Among 10 crystals that contain silicon, we seek one whose minimum direct gap is 1.563 eV within 0.070 eV, calculating candidates one by one with LDA in ABINIT. The crystal structures had previously been relaxed with PBE+D3(BJ).

The following table lists the known mean atomic mass of all candidates.

```
candidate       mean atomic mass (u)
SiS2 (Ibam)                       31
SiGeN2 (R3m)                      32
Si2CO2 (I-4m2)                    20
SiS2 (P2_1/c)                     31
SiS2 (I-42d)                      31
SiPbI6 (C2)                      125
SiSeS (P3m1)                      46
SiPbCl6 (C2)                      56
SiPbN2 (R3m)                      66
BaSiN2 (R3m)                      48
```

Which candidate to try is decided with reference to crystals that contain silicon, for which earlier work shows that a higher mean atomic mass is mostly accompanied by a smaller minimum direct gap.

Starting with Si2CO2, one obtains a minimum direct gap of 2.658 eV.

The next candidate, SiPbCl6, has a higher mean atomic mass, namely 56 u, since the last result was too high. Its value is 3.428 eV.

The result for SiPbCl6 has moved away from the target, contrary to the rule of thumb, so the mean atomic mass is evidently not all that matters. The search continues nonetheless. The next candidate, SiPbI6, has a higher mean atomic mass, namely 125 u, since the last result was too high. Its value is 0.731 eV.

To raise the result, a candidate with a lower mean atomic mass is needed, and SiPbN2 (66 u) is calculated next, giving 1.515 eV.

The result agrees with the target of 1.563 eV to within the tolerance, so this crystal is the one required.